The question here concerns Cd8Te6SeS (Pmm2): for what share of Cd replaced by Hg is its maximum zone-centre vibration frequency equal to 320.62 cm⁻¹, within 0.70 cm⁻¹? I address it with Stillinger-Weber, as implemented in LAMMPS 22 Jul 2025. The available data are limited to the settings 0, 37.5, 50, 75 and 100 %.

At 0 %, the starting point, the result is 334.21 cm⁻¹. I began at one end of the range of settings, and the result there was too high. All remaining candidates lie on the opposite side, so the second run uses 37.5 %. It gives 332.47 cm⁻¹. The direction was right, the distance too small. Going on to 75 %, I find 324.79 cm⁻¹. From the last two runs, a linear estimate puts the target at roughly 95 %. At 100 %, the nearest available setting, the result is 320.59 cm⁻¹. That is close enough to 320.62 cm⁻¹, and the search is complete.